**Locating a specified mean nearest-neighbour distance among crystals of space group P-4m2 that contain carbon**

This memo records a search among 11 crystals of space group P-4m2 that contain carbon for a mean nearest-neighbour distance of 2.58 Å within 0.02 Å, calculating one candidate at a time with PBE in VASP 6.6.1.

The candidates and their known mean atomic mass values are as follows.

| candidate | mean atomic mass (u) |
|---|---|
| Sc2In2CdHgC4 | 68 |
| GeSnPbC | 103 |
| Ca3Hf3Al2C2 | 73 |
| GePb2C | 125 |
| Pb3C | 158 |
| Al3C2F | 21 |
| Ba3Hf3Al2C2 | 103 |
| SiSnC2 | 43 |
| Sr3Hf3Al2C2 | 88 |
| LuAlCdC2 | 68 |
| YZnTlC2 | 77 |

Among crystals of space group P-4m2 that contain carbon, mean atomic mass and mean nearest-neighbour distance mostly rise together in earlier results: a higher mean atomic mass goes with a larger mean nearest-neighbour distance. The search uses this.

First run: GeSnPbC, giving 2.45 Å. The result is below the target, so the next candidate has a higher mean atomic mass: GePb2C, at 125 u. It gives 2.50 Å. Since the value falls short of the target, Pb3C is chosen next for its higher mean atomic mass of 158 u. Result: 2.58 Å. This crystal satisfies the requirement, so no further candidates are checked. Total: three runs.